Strain along [100] under uniaxial stress required for a target density in In4PIO4 (C2/m)

The target is a density of 5.909 g/cm³ for In4PIO4 (C2/m), within 0.004 g/cm³, and the setting to be found is the strain along [100] under uniaxial stress. All runs use PET-OMAD-S in UPET. Only the settings 0, +1, +2 and +3 % can be used for the calculations.

A first run at 0 % gives 5.999 g/cm³. With the result too high, the choice of the next setting follows from the fact that stretching a crystal usually lowers its density. Running +1 % gives 5.971 g/cm³. The straight line through the last two points crosses the target at about +3.2 %. Running at +3 %, the closest available setting, gives 5.910 g/cm³. The value falls within the tolerance of the target, which completes the search in three runs.